The question here is which of the 8 crystals with the fluorite structure that contain silicon comes to a formation energy of 0.50 eV/atom, to within 0.03 eV/atom. Calculations are done one candidate at a time, with PBE in Quantum ESPRESSO.

The table below lists the volume per atom of each candidate, taken from earlier calculations.

```
candidate	volume per atom (Å³)
NiSi2	13.463
TiSi2	17.531
CoSi2	12.815
RuSi2	15.229
WSi2	17.004
SiO2	8.028
CrSi2	15.279
SiGe2	20.040
```

Earlier work on crystals with the fluorite structure that contain silicon suggests that their volumes per atom and formation energies mostly rise together, a larger volume per atom going with a higher formation energy. That guided the selection here. Starting with CrSi2, the calculated formation energy is 0.18 eV/atom. With the result too low, the next choice is WSi2, which has a larger volume per atom (17.004 Å³). The calculation gives 0.52 eV/atom. The search ends with this crystal, whose result is within the tolerance.